The question is which of 11 crystals that contain calcium has a mean nearest-neighbour distance of 2.1002 Å. A tolerance of 0.0400 Å is allowed. Each candidate is calculated one at a time with optB88-vdW in SIESTA.

The following table shows the mean atomic mass for each candidate. These values are known in advance.

```
candidate	mean atomic mass (u)
CaZn5 (P6/mmm)	61.16
CaO2 (I4/mmm)	24.03
CaCl2 (Pnnm)	36.99
Ca2RuH6 (Fm-3m)	20.81
Ca2SiGeN4 (I-4)	29.61
CaCdBiF (P4/nmm)	95.12
Ca3Ti2SnO9 (P4/mmm)	31.91
CaIrO3 (Cmcm)	56.06
CaCl2 (fluorite)	36.99
CaSiBN (P4/nmm)	23.25
CaLi2ZrAs4 (P4mm)	55.61
```

We limit the rule to crystals that contain calcium. For these, earlier results show that a higher mean atomic mass mostly means a larger mean nearest-neighbour distance. The next candidate is chosen accordingly.

1. The first calculation is for CaCl2 (Pnnm). It yields 2.7485 Å.
2. Too high. The next candidate needs a lower mean atomic mass. We take Ca2RuH6, at 20.81 u. The result is 1.9067 Å.
3. A straight line through the last two results puts the target at a mean atomic mass of about 24.53 u. Among those left, CaO2 comes nearest, at 24.03 u. It gives 1.8438 Å.
4. This result of CaO2 runs against the guide. So the mean atomic mass is not the only thing that counts. We go on with the search. To raise the result, a crystal with a higher mean atomic mass is taken: Ca3Ti2SnO9 (31.91 u). Its result is 2.1074 Å.

This matches the target of 2.1002 Å. The crystal sought is found after four runs.